**Which share of Cr replaced by Nb gives Cr3Ga (Pm-3n) the density we want**

What share of Cr replaced by Nb puts the density of Cr3Ga (Pm-3n) at 8.213 g/cm³? Within 0.030 g/cm³ is good enough. We try settings one by one with PBEsol in GPAW. The choices are 0, 33.3, 50, 83.3 and 100 %. Those are the only settings we can run.

At 83.3 %, the result is 8.487 g/cm³. That's our starting point.

That's too high. One run doesn't tell us which way to go. So we try 33.3 % next. It gives 8.216 g/cm³. Close enough to 8.213 g/cm³. We can stop.